Task: among 11 crystals of four elements, find one whose mean nearest-neighbour distance is 2.189 Å, within 0.020 Å. The mean nearest-neighbour distance comes from MACE-MPA-0 calculations in MACE, done one at a time. The known mean atomic masses of the candidates are listed below.

| candidate | mean atomic mass (u) |
|---|---|
| La2HfZnO6 (Fm-3m) | 62 |
| MgFeS2O8 (C2/m) | 23 |
| LiLaSn2O6 (I-42m) | 48 |
| HfSnPb2O6 (Fm-3m) | 81 |
| HfTi2WO8 (P2) | 49 |
| Ta6AsCN4 (Pm) | 102 |
| LaGa2BO6 (R32) | 39 |
| Nb2AlCo7Mo3 (R3m) | 70 |
| CdSiSeC (P3m1) | 58 |
| TiCo2PtSi4 (Pm) | 59 |
| TaNb3Ga4O16 (I-42m) | 41 |

Earlier results for crystals of four elements show that those with a higher mean atomic mass mostly have a larger mean nearest-neighbour distance. This guides the choice of the next candidate. For a start, LiLaSn2O6 is taken. Its mean nearest-neighbour distance is 2.148 Å. The result is below the target. A crystal with a higher mean atomic mass is next, HfTi2WO8 at 49 u, and it gives 1.971 Å. Contrary to the rule of thumb, HfTi2WO8 takes the value away from the target. So the mean atomic mass does not settle everything. The search proceeds. Since the value is too low, Nb2AlCo7Mo3 is chosen next for its higher mean atomic mass, 70 u. It gives 2.460 Å. Joining the last two results by a straight line suggests a mean atomic mass of about 58 u. CdSiSeC, at 58 u, is the nearest remaining candidate and gives 2.064 Å. A straight line through the last two results reaches the target at a mean atomic mass near 62 u. Next is La2HfZnO6, closest at 62 u, which gives 2.195 Å. The result meets the target value 2.189 Å. This crystal is the one sought, found after five runs.